### Searching among crystals of two elements for a chosen Debye temperature

This section searches 12 crystals of two elements for one with a Debye temperature of 271 K, to within 10 K. Candidates are calculated one at a time with PW91 in GPAW 26.7.0. For all candidates the mean atomic mass is available in advance, as shown below.

| candidate | structure | mean atomic mass (u) |
|---|---|---|
| Li3In | Fm-3m | 33.91 |
| SnTe | rock salt | 123.16 |
| NiMo3 | Cu3Au type | 86.64 |
| InP | zinc blende | 72.90 |
| ZnO | zinc blende | 40.69 |
| YPt3 | Cu3Au type | 168.54 |
| CdO | zinc blende | 64.20 |
| SnS | rock salt | 75.38 |
| GaP | zinc blende | 50.35 |
| NaH | rock salt | 12.00 |
| ScAl3 | Cu3Au type | 31.48 |
| GaN | wurtzite | 41.87 |

For crystals of two elements, it is known from earlier results that the mean atomic mass and the Debye temperature mostly move in opposite directions: those with a higher mean atomic mass tend to have a lower Debye temperature. This served as a guide in choosing.

As a starting point, NaH is calculated, giving a Debye temperature of 502 K. The value exceeds the target, and the search therefore moves to a higher mean atomic mass. For NiMo3, with a mean atomic mass of 86.64 u, the result is 387 K. By a linear estimate from the last two runs, the target lies at a mean atomic mass of about 161.93 u. The calculation for the nearest remaining candidate, YPt3 with 168.54 u, gives 270 K. The result agrees with the target of 271 K within the tolerance, and the search among the crystals ends here.